Target: a lattice parameter c of 5.5341 Å for RbKBrF (Pmmm), give or take 0.0200 Å. The setting to find is the pressure. Calculations are done with PBEsol in VASP 6.6.1. The available settings are 0, 1, 2 and 3 GPa. There are no runs at any other setting.

The first run is at 3 GPa and gives 5.3493 Å.

Current value: too low. The physics says that pressure usually shortens the lattice parameters, so the next setting is 1 GPa, and it yields 5.5242 Å.

That is close enough to 5.5341 Å, within the tolerance, so the search ends after two runs.